## Value of the biaxial strain in the (001) plane for a chosen in-plane stress in SnPbTe2 (Pmma)

The in-plane stress of SnPbTe2 (Pmma) should reach -0.49 GPa, within 0.05 GPa. The biaxial strain in the (001) plane needed for this is found from PET-OMat-S calculations in UPET 0.3.1. Calculations are available only at the following settings: -1, -0.5, +0.5 and +1 %.

The first run, at -0.5 %, gives -0.26 GPa.

The value so far is too high. Since more stretching needs more tensile stress, the next run uses -1 %, which gives -0.52 GPa. The result meets the target of -0.49 GPa within the tolerance, so no further run is needed. The search took two runs.